We search for the pressure that brings the volume per atom of O (C2/m) to 12.8 Å³ within 0.3 Å³, using HSE06+D3 in VASP. Runs are available at 0, 1.5, 3, 4.5 and 6 GPa and at no other setting.

We start at 0 GPa and obtain 18.9 Å³.

With the value too high, the study turns to the side that the physics favours, because pressure lowers the volume per atom. It runs 3 GPa and obtains 14.2 Å³.

The last two runs define a straight line that hits the target at about 3.9 GPa. We calculate at the nearest available setting, 4.5 GPa, which gives 13.3 Å³.

From the last two runs, a linear estimate puts the target at about 5.3 GPa. The run at 6 GPa, the nearest available setting, returns 12.6 Å³.

This falls inside the tolerance, and no further run is needed.